To find which of 11 crystals with the zinc-blende structure reaches a minimum direct gap of 4.4 eV within 0.1 eV, the candidates are calculated one after another with FLEUR MaX-R8.1 at the LDA level. Structural relaxation preceded the calculations and was performed with PBE.

The table below gives the mean atomic mass of each candidate, which is known beforehand.

```
candidate  mean atomic mass (u)
SiGe                      50.36
RuSi                      64.58
SiC                       20.05
ZnO                       40.69
AlP                       28.98
BAs                       42.87
InP                       72.90
BP                        20.89
ScAs                      59.94
TiGe                      60.25
ScN                       29.48
```

The choice of candidates was guided by earlier results for crystals with the zinc-blende structure, in which a higher mean atomic mass is mostly accompanied by a smaller minimum direct gap.

The first candidate is RuSi, whose minimum direct gap comes out as 0.4 eV. Too low a result leads next to BP, whose mean atomic mass of 20.89 u is lower, and the calculation gives 3.4 eV. Because the last value is too low, SiC is chosen next for its lower mean atomic mass of 20.05 u, yielding 4.5 eV. This crystal is therefore the one that was sought, and the search ended there.